## A search among crystals of space group I-42d for a chosen band gap

Among 10 crystals of space group I-42d, I wanted to find one with a band gap of 0.985 eV, allowing 0.100 eV. Rather than calculating all of them, I computed the band gap with rev-vdW-DF2 in CP2K 2026.2 for one candidate after another.

From earlier calculations, the mean nearest-neighbour distance of each candidate is already known. I list these values in the following table.

```
candidate	mean nearest-neighbour distance (Å)
ScInN2	2.126
InAuTe2	2.795
ZnSnSb2	2.734
CO2	1.412
CuBS2	2.032
AuBS2	2.093
AlCuS2	2.286
AlAgTe2	2.693
LiGaS2	2.337
LiAlS2	2.310
```

Among crystals of space group I-42d, a larger mean nearest-neighbour distance has mostly gone together with a smaller band gap in earlier results, and I let this guide my choice.

1. The search starts with AuBS2. Its band gap is 1.318 eV.
2. Since the value exceeds the target, the next candidate should have a larger mean nearest-neighbour distance. I chose ScInN2 (2.126 Å) and obtained 1.773 eV.
3. With ScInN2 the value went the wrong way, against the expected tendency. Clearly the mean nearest-neighbour distance does not settle the matter alone, and the search goes on. As the value is too high, I went on to AlCuS2, whose mean nearest-neighbour distance of 2.286 Å is larger. The calculation gives 1.545 eV.
4. A linear estimate from the last two results places the target near a mean nearest-neighbour distance of 2.679 Å. The closest remaining candidate is AlAgTe2 (2.693 Å), which gives 1.021 eV.

This is the crystal I was looking for, so the search ends here, after four runs.